## Finding the pressure that gives BaTiO3 (R3m) the density we want

We run Quantum ESPRESSO with LDA on BaTiO3 (R3m) and change the pressure until the density lands on 6.772 g/cm³, within 0.030 g/cm³. The runs are limited to 0, 4, 8 and 16 GPa, and nothing in between.

At 8 GPa, our first calculation gives 6.552 g/cm³.

Right now we are too low. Here the physics helps: pressure raises the density. That points us to 16 GPa, which gives 6.766 g/cm³. Close enough: the result sits within the tolerance, so the search ends here.